The biaxial strain in the (0001) plane is varied until the mean nearest-neighbour distance of SiGe3Sn6 (R3m) lies within 0.001 Å of 2.661 Å. The mean nearest-neighbour distance is obtained with MACE-MPA-0 in MACE. Only the settings -0.8, 0, +0.8 and +1.6 % are available for calculation.

A first calculation at 0 % gives 2.656 Å. The search has so far given a value that is too low. We used the fact that stretching a crystal usually moves its atoms apart to choose the next setting. That setting is +1.6 %. The result is 2.666 Å. The last two runs, joined by a straight line, point to about +0.80 %. The closest available setting, +0.8 %, gives 2.661 Å. This result matches the target of 2.661 Å within the tolerance. The search ends here, after three runs.